A search among bismuth-doped crystals for a prescribed change in volume per atom

The task is to identify which of 8 bismuth-doped crystals has a change in volume per atom of 0.864 %, within 0.100 %. The change in volume per atom is calculated with PBEsol in the unnamed plane-wave code, one candidate at a time. The table below lists the distance to the site's neighbours of the candidates, taken from earlier calculations.

```
candidate	crystal structure	defect	mean distance to neighbours (Å)
ZrPdAs	P-62m	Bi-doped, cell of 27 atoms	2.85
FeAg2SnS4	Fmm2	Bi-doped, cell of 32 atoms	2.68
LuSc2F9	Cmmm	Bi-doped, cell of 24 atoms	2.23
ScVO4	I4_1/a	Bi-doped, cell of 24 atoms	2.01
Hf2CN	P-3m1	Bi-doped, cell of 36 atoms	2.45
CdSnSb2	R3m	Bi-doped, cell of 28 atoms	3.03
Pt3Sn	Cmmm	Bi-doped, −1.5% biaxial strain in the (110) plane, cell of 32 atoms	2.87
TaC	rock salt	Bi-doped, cell of 54 atoms	2.32
```

Earlier results for bismuth-doped crystals show that those with a larger distance to the site's neighbours mostly have a smaller change in volume per atom. This guides the choice of candidates.

For Bi-doped LuSc2F9, the first candidate, the change in volume per atom comes out as 6.132 %. Since the result is too high, the search moves to a larger distance to the site's neighbours. The candidate Bi-doped CdSnSb2, whose distance to the site's neighbours is 3.03 Å, gives 0.882 %. This crystal therefore meets the target of 0.864 %, and the search concludes after two runs.